Aim of this series: the pressure giving Ge2Pb5C3 (P3m1) a lattice parameter c of 19.07 Å within 0.02 Å, found from runs with MACE-MPA-0 in MACE. We could run the calculations at 0, 1.5, 3 and 4.5 GPa, and at no other settings.

Started at 0 GPa. Result: 19.41 Å. Result too high. Because pressure usually shortens the lattice parameters, the search moved to 3 GPa, which returned 19.07 Å. That met the target within the tolerance. The search was closed after two runs.